K2WO4 (C2/m): finding the pressure that gives the wanted lattice parameter c

We want the lattice parameter c of K2WO4 (C2/m) to be 7.23 Å, give or take 0.05 Å. The setting we change is the pressure. Each run is a PBEsol calculation in VASP. The calculations can be done at 0, 3, 6 and 12 GPa. No other settings are available.

Our first setting is 0 GPa. It gives 7.53 Å.

The last value was too high. Since pressure usually shortens the lattice parameters, the right move is toward 6 GPa. The result there is 6.89 Å.

Draw a straight line through the last two results. It hits the target near 2.8 GPa. We run at 3 GPa, the closest setting we have, and get 7.24 Å.

That falls within the tolerance. We are done after three runs.